## Crystals that contain gallium with a specified minimum direct gap

Among 9 crystals that contain gallium, a crystal is sought whose minimum direct gap is 0.766 eV ± 0.090 eV. Candidates are calculated one by one with LDA (VWN) in FLEUR MaX-R8.1. Structures: relaxed with PBEsol prior to these calculations.

The mean atomic mass of each candidate, known beforehand, is given in the table.

<table>
<tr><th>candidate</th><th>mean atomic mass (u)</th></tr>
<tr><td>AlGaInP3 (P3m1)</td><td>50.7</td></tr>
<tr><td>Al2GaSb3 (P3m1)</td><td>81.5</td></tr>
<tr><td>GaP (R-3m)</td><td>50.3</td></tr>
<tr><td>GaInN2 (P-4m2)</td><td>53.1</td></tr>
<tr><td>Al3GaAs2P2 (Pm)</td><td>45.3</td></tr>
<tr><td>YAl2GaN4 (P-42m)</td><td>33.6</td></tr>
<tr><td>Al3GaP4 (P-43m)</td><td>34.3</td></tr>
<tr><td>GaAlAs2 (P-4m2)</td><td>61.6</td></tr>
<tr><td>ScGa2InO6 (R3)</td><td>39.5</td></tr>
</table>

The choice is guided by earlier results for crystals that contain gallium, in which a higher mean atomic mass was mostly accompanied by a smaller minimum direct gap.

The first run, on Al3GaAs2P2, yields 1.147 eV. The result exceeds the target. The next candidate has a higher mean atomic mass: GaP (50.3 u), giving 1.086 eV. A linear estimate gives about 76.5 u for the mean atomic mass required. Among the candidates not yet calculated, Al2GaSb3 is closest at 81.5 u. Its result is 0.373 eV. A straight line through the last two results puts the target at a mean atomic mass of about 64.3 u. Of the crystals left, GaAlAs2 comes nearest, with 61.6 u, and gives 0.825 eV. With this result the crystal matches the target of 0.766 eV within the tolerance, and the search stops.